# Searching crystals with the Heusler structure for a chosen minimum optical phonon frequency

In this example, the question is which of 12 crystals with the Heusler structure has a minimum optical phonon frequency of 161.8 cm⁻¹, within 4.0 cm⁻¹. We calculate the minimum optical phonon frequency for one candidate at a time, using PBEsol in GPAW. Here is the volume per atom of every candidate, taken from earlier calculations:

```
candidate  volume per atom (Å³)
Li2InPb                    20.1
TaAlOs2                    14.7
RbKAu2                     30.9
LiPdSn2                    18.6
NaLi2As                    16.4
Li2MgPb                    19.1
Ni2OsSi                    11.7
ScCdAg2                    18.3
Co2CuSn                    12.6
LiGa2Pd                    14.2
Ni2HgGe                    13.8
CuAg2Sn                    17.0
```

Since earlier results for crystals with the Heusler structure show that a larger volume per atom mostly comes with a lower minimum optical phonon frequency, the volume per atom gives us a hint about where to look.

1. The first candidate is LiPdSn2, and its minimum optical phonon frequency comes out as 77.3 cm⁻¹.
2. This is too low, so a crystal with a smaller volume per atom is taken next: Ni2OsSi, with 11.7 Å³. It gives 166.5 cm⁻¹.
3. Next, we draw a straight line through the last two results. It meets the target near a volume per atom of 12.1 Å³, so we take Co2CuSn, the closest remaining candidate at 12.6 Å³, and get 192.8 cm⁻¹.
4. This time the rule of thumb did not hold: Co2CuSn took us further from the target. Clearly the volume per atom is not the only factor, so we go on. Because the result is too high, we choose NaLi2As, whose volume per atom of 16.4 Å³ is larger. Its result is 152.9 cm⁻¹.
5. Using a straight line through the two latest results, the estimate is a volume per atom of about 15.6 Å³. Of the candidates left, TaAlOs2 (14.7 Å³) is closest, and its result is 163.4 cm⁻¹.

That value is close enough to the target of 161.8 cm⁻¹, and this crystal is the one the search was after. It took five runs.